## Screening crystals of space group I-42m for a set band gap

The task: find, among 12 crystals of space group I-42m, a crystal whose band gap comes within 0.10 eV of 2.69 eV. The unnamed code computes one candidate after the other with r2SCAN. From earlier calculations, the volume per atom of each candidate is known. The values are as follows.

| candidate | volume per atom (Å³) |
|---|---|
| Be3CdO4 | 8.72 |
| LuScAl2O6 | 9.56 |
| Zn2AlAgTe4 | 29.63 |
| ZnAl2SiAs4 | 22.18 |
| Sc2CuAgS4 | 22.34 |
| BaLi2GeS4 | 22.61 |
| CaBe3O4 | 8.68 |
| ZnAg2SnS4 | 22.92 |
| Al4SbAsP2 | 23.12 |
| ZnAl2Se4 | 24.01 |
| Zr2GeSnO8 | 10.92 |
| AlAgHg2Se4 | 27.01 |

The search draws on a trend in earlier results for crystals of space group I-42m. Those with a larger volume per atom mostly show a smaller band gap.

We begin with Zn2AlAgTe4, which gives 1.58 eV.

That is too low, so we pick a crystal with a smaller volume per atom: ZnAl2Se4, with 24.01 Å³. It gives 2.69 eV.

With that, the search finds its crystal and ends.